Among 12 crystals of space group P-6m2 that contain oxygen, we look for a band gap of 1.011 eV. Anything within 0.200 eV will do. The band gap comes from PBEsol calculations in CP2K, done for one candidate after another. A note on structures. These were relaxed with r2SCAN before the calculations here.

We already know the mean atomic mass for every candidate. Here it is:

```
candidate  mean atomic mass (u)
BaSrO2                     64.2
NaSrCO3F                   27.1
KSrCO3F                    29.4
SiGeO4                     27.5
In2CuGeO6                  46.2
SrPt2PbO6                  78.1
TiSiO4                     23.3
RbSrCO3F                   36.0
Ag2SnPbO4                  75.7
SnSiO4                     35.1
Na2SnPbO4                  54.5
SrCaPt2O6                  61.4
```

For crystals of space group P-6m2 that contain oxygen, past results show a trend. When the mean atomic mass is higher, the band gap is mostly smaller. We let this guide the search.

1. We start with KSrCO3F. The result is 4.085 eV.
2. Too high, so the next pick has a higher mean atomic mass. That is BaSrO2, at 64.2 u, and it comes out at 2.588 eV.
3. Above the target, so the next candidate should have a higher mean atomic mass. SrPt2PbO6, at 78.1 u, gives 0.935 eV.

This crystal meets the target, 1.011 eV, and we stop after three runs.